**Setting the density of ReMoSe4 (P-6m2) through control of pressure**

The aim is to find the pressure that brings the density of ReMoSe4 (P-6m2) to 9.331 g/cm³ within 0.040 g/cm³, using PBE+D3(BJ) calculations performed in GPAW. The available runs are restricted to the settings 0, 1.5, 3 and 6 GPa.

Starting at 0 GPa, the calculation returns 8.573 g/cm³. It is known that pressure raises the density. With the present value too low, the appropriate next setting is 3 GPa, and it gives 8.991 g/cm³.

Drawing a straight line through the two most recent results gives about 5.4 GPa for the target. The run at 6 GPa, the nearest available setting, gives 9.322 g/cm³. The value is within the tolerance of the target, so the search stops here, after three runs in total.

All calculations are collected in the following table, in order of execution.

```
pressure (GPa),density (g/cm³)
0,8.573
3,8.991
6,9.322
```